**ZnGeSn2O4 (Cm): in-plane stress against biaxial strain in the (100) plane**

For ZnGeSn2O4 (Cm), the in-plane stress should be 2.47 GPa, within 0.30 GPa. Which biaxial strain in the (100) plane gives this? PBE calculations in Quantum ESPRESSO are used to find out. Runs are possible only at -2.4, -1.2, +1.2 and +2.4 %.

Start at +1.2 %. The result is 1.35 GPa. The result is too low. Recall that more stretching needs more tensile stress. We therefore try +2.4 % and get 2.50 GPa.

This meets the target 2.47 GPa. No further runs are needed. To hit 2.47 GPa exactly, interpolation suggests a setting of about +2.37 %.